Searching crystals of space group P4/mmm that contain boron for a target formation energy

The runs below search 8 crystals of space group P4/mmm that contain boron for one with a formation energy of -0.39 eV/atom, within 0.03 eV/atom. Candidates are taken in turn, and each is calculated with PBE in GPAW.

Values of the mean nearest-neighbour distance for all candidates, taken from earlier calculations, appear in the following table.

| candidate | mean nearest-neighbour distance (Å) |
|---|---|
| SnPbB12 | 1.9051 |
| GePbB12 | 1.8865 |
| HfVB2 | 2.2871 |
| CoNiB2 | 2.1533 |
| SiPbB12 | 1.8816 |
| TaNbB2 | 2.3015 |
| ScBN2 | 2.1065 |
| Sc2AlBN4 | 1.9736 |

In earlier results for crystals of space group P4/mmm that contain boron, a lower formation energy mostly appears together with a larger mean nearest-neighbour distance, and the search used this relation to decide which candidates to calculate.

1. For GePbB12, the first crystal tried, the result is 0.22 eV/atom.
2. The result is too high. A crystal with a larger mean nearest-neighbour distance is chosen next, namely HfVB2, with 2.2871 Å, and the calculation gives -0.27 eV/atom.
3. Since the value lies above the target, the search moves to a larger mean nearest-neighbour distance and takes TaNbB2 (2.3015 Å), which yields -0.64 eV/atom.

The search therefore closed without finding a suitable crystal. Both the rule that guided it and the values obtained so far suggest a mean nearest-neighbour distance between 2.2871 Å and 2.3015 Å, yet none of the candidates still untried lies within those bounds. The value for HfVB2, -0.27 eV/atom, was the closest one reached.